Search over biaxial strain in the (100) plane for LaYV2O8 (I-4), target band gap 2.75 eV within 0.01 eV, using PBEsol in the unnamed plane-wave code. Choice of setting is restricted to -3, -2, -1 and 0 %.

First run at 0 %: 2.81 eV. Value too high at the extreme setting of the first run. That leaves settings on one side only. Next: -1 %, giving 2.79 eV. The last two points, joined by a straight line, give about -3.0 %. Closest available is -3 %, giving 2.71 eV. By a linear estimate the target lies at about -2.0 %. Next run at -2 %, the nearest setting: 2.75 eV. This is within tolerance, and the search ends after four runs.